# Thickness of a film with (100) faces as a control on the minimum direct gap of Li2CdSiO4 (C2/m)

The aim here is to find the thickness of a film with (100) faces at which Li2CdSiO4 (C2/m) attains a minimum direct gap of 3.38 eV, to within 0.01 eV. The minimum direct gap is computed with HSE06@PBE in GPAW. Before these calculations, the crystal structures had been relaxed with PBEsol. Calculations are available only at the following settings: 4.8, 9.6, 14.4 and 19.2 Å.

The search opens with a run at 4.8 Å, which gives 3.55 eV. With the extreme setting already giving too high a value, the search can only proceed in one direction. The next run therefore uses 14.4 Å, and the value it gives is 3.41 eV. The value approached the target but did not reach it. Moving on to 19.2 Å, the result is 3.38 eV. The value falls within the tolerance, and the search stops here, having used three runs.

For reference, all of these runs are collected in the following table in the order they were made.

| thickness (Å) | minimum direct gap (eV) |
|---|---|
| 4.8 | 3.55 |
| 14.4 | 3.41 |
| 19.2 | 3.38 |